### Finding a chosen elastic constant C44 among crystals that contain aluminium

Goal: among 12 crystals that contain aluminium, find one with an elastic constant C44 of 100.16 GPa (tolerance 3.00 GPa). Each candidate is calculated separately in MACE at the MACE-MPA-0 level.

Each candidate already has a calculated volume per atom. These are:

<table>
<tr><th>candidate</th><th>structure</th><th>volume per atom (Å³)</th></tr>
<tr><td>AlInHgO4</td><td>R3m</td><td>12.9</td></tr>
<tr><td>LaAl3Ag2</td><td>P6/mmm</td><td>20.0</td></tr>
<tr><td>AlCu2Ag</td><td>Heusler</td><td>14.1</td></tr>
<tr><td>MnZnAlCu</td><td>P4mm</td><td>13.2</td></tr>
<tr><td>Ti4AlInN2</td><td>P-6m2</td><td>13.9</td></tr>
<tr><td>La2MnAlO6</td><td>P4/mmm</td><td>11.7</td></tr>
<tr><td>Al2Ga3InP6</td><td>P3m1</td><td>21.8</td></tr>
<tr><td>TaAlSiC</td><td>R3m</td><td>13.3</td></tr>
<tr><td>TaNbAl2Pb4O12</td><td>I4/mmm</td><td>12.8</td></tr>
<tr><td>HfTa8AlC6</td><td>P-6m2</td><td>13.1</td></tr>
<tr><td>La2Al8Ni</td><td>P4/mmm</td><td>20.0</td></tr>
<tr><td>ScAlIn2O6</td><td>P-6m2</td><td>12.3</td></tr>
</table>

Among crystals that contain aluminium, a larger volume per atom mostly goes with a lower elastic constant C44, according to earlier results. The choice follows this.

Starting with TaAlSiC, the elastic constant C44 comes out at 11.24 GPa. To bring the value up, La2MnAlO6 is chosen (volume per atom 11.7 Å³, smaller). Result: 101.12 GPa. Close enough to 100.16 GPa, so this crystal is the answer. Stopped after two runs.